The target is a strain normal to the plane of −0.866 % for ScBN2 (Cm), within 0.200 %. I varied the biaxial strain in the (001) plane and calculated each setting with CHGNet 0.3.0 in the chgnet package. I can only run it at -2, -1, +1 and +2 %.

At −1 %, the first result is 0.875 %.
Right now the value is too high. Since a crystal that is stretched in a plane usually gets thinner across it, I moved to +2 %. The value there is −2.026 %.
From the last two runs, a linear estimate gives about +0.8 %. The closest available choice is +1 %. The result there is −0.880 %.
This is close enough to −0.866 %. The search ends after three runs.

This table gives each run in the order I made it.

```
strain (%)  normal strain (%)
−1                      0.875
2                      −2.026
1                      −0.880
```